### Looking through crystals of space group P4/mmm that contain iodine for a given density of states near the Fermi level

We want a crystal with a density of states near the Fermi level of 0.21 states/eV per atom, give or take 0.02 states/eV per atom, from a set of 10 crystals of space group P4/mmm that contain iodine. Each candidate gets its own r2SCAN calculation in VASP 6.6.1. We have the volume per atom for all candidates from earlier calculations. They are listed here.

```
candidate  volume per atom (Å³)
ScSb2S4I                   31.7
Cs2AgBiI6                  45.8
ScAs2S4I                   27.3
YTi2S4I                    25.8
MgCuPI                     20.7
Cs2InAuI6                  42.0
BaNa2IN                    26.9
ScBi2S4I                   33.6
Cs2TlAuI6                  43.8
ScP2S4I                    24.4
```

Earlier results for crystals of space group P4/mmm that contain iodine show that those with a larger volume per atom mostly have a lower density of states near the Fermi level. We use this to choose the next candidate.

Candidate one is BaNa2IN, which gives 0.30 states/eV per atom.

Since the result is too high, we turn to ScSb2S4I, which has a larger volume per atom (31.7 Å³). It gives 0.21 states/eV per atom.

This crystal meets the target, and we stop.